Calculations with G0W0@PBE in ABINIT are carried out on 11 crystals of space group P4/mmm that contain chlorine, one at a time, to find one with a band gap of 0.9 eV, within 0.2 eV. The geometries were taken from an earlier relaxation carried out with PBE. The known values of mean atomic mass for the candidates are given below.

| candidate | mean atomic mass (u) |
|---|---|
| BaSrCl4 | 61.1 |
| NaLiCl2 | 25.2 |
| K2BrCl | 48.4 |
| CsPbBrCl2 | 98.2 |
| CsSnI2Cl | 108.2 |
| Ag2BrCl | 82.8 |
| Na2BrCl | 40.3 |
| Cs2BrCl | 95.3 |
| CsPbBr2Cl | 107.1 |
| Tl2BrCl | 131.0 |
| Rb2BrCl | 71.6 |

Earlier results for crystals of space group P4/mmm that contain chlorine show that those with a higher mean atomic mass mostly have a smaller band gap. This relation is used to guide the choice of candidates.

NaLiCl2 is taken as the first candidate. The calculated band gap is 8.2 eV. The target has been exceeded, which calls for a higher mean atomic mass. The next candidate is CsSnI2Cl, with 108.2 u, and the result is 1.0 eV. With this result the search is complete after two runs. The crystal matches 0.9 eV within the tolerance.